At which thickness of a film with (11-20) faces does the mean nearest-neighbour distance of LiAlO2 (R-3m) reach 1.8327 Å, within 0.0020 Å? Calculations with rigid-ion Morse in LAMMPS 22 Jul 2025 answer this. Runs are available only at 4.2, 5.7, 7.1 and 8.5 Å.

At 7.1 Å, the first result is 1.8538 Å. With the result too high and only one run so far, a second is made at 8.5 Å: 1.8645 Å. That step led away from the target, so the search turns to 5.7 Å and obtains 1.8324 Å. This lies within the tolerance of the target, so the search ends.